The task is to find the biaxial strain in the (0001) plane at which Co (hcp) has a density of 8.87 g/cm³, within 0.03 g/cm³. I use MACE-MPA-0 calculations in MACE for it. Keep in mind that the setup allows -2, -1, 0, +1 and +2 % and nothing else.

My first run is at −1 %. It gives 9.14 g/cm³.

So far the value comes out too high. I choose 0 % next because stretching a crystal usually lowers its density, and it gives 9.00 g/cm³.

A straight line through the last two results points to about +0.9 %. I run +1 %, the closest setting available, and it gives 8.88 g/cm³.

That result is close enough to 8.87 g/cm³, and the search ends after three runs.